## SiO2 (rutile): share of Si replaced by Ge required for a target volume per atom

For SiO2 (rutile), the aim is a volume per atom of 9.0 Å³, within 0.1 Å³, by adjusting the share of Si replaced by Ge. Each run is calculated with PBEsol in VASP. No settings other than 0, 25, 50, 75 and 100 % were accessible to the calculations.

The first run, at 50 %, gives 8.6 Å³. This is too low, and a single run does not show which way to go, so a second run is made at 100 %. It gives 9.4 Å³. A linear estimate from the last two runs puts the target near 75 %. The closest setting available is 75 %, which gives 9.0 Å³. With this value inside the tolerance, no further runs are needed.

Each run described above appears in the table below, in the order carried out.

<table>
<tr><th>share replaced (%)</th><th>volume per atom (Å³)</th></tr>
<tr><td>50</td><td>8.6</td></tr>
<tr><td>100</td><td>9.4</td></tr>
<tr><td>75</td><td>9.0</td></tr>
</table>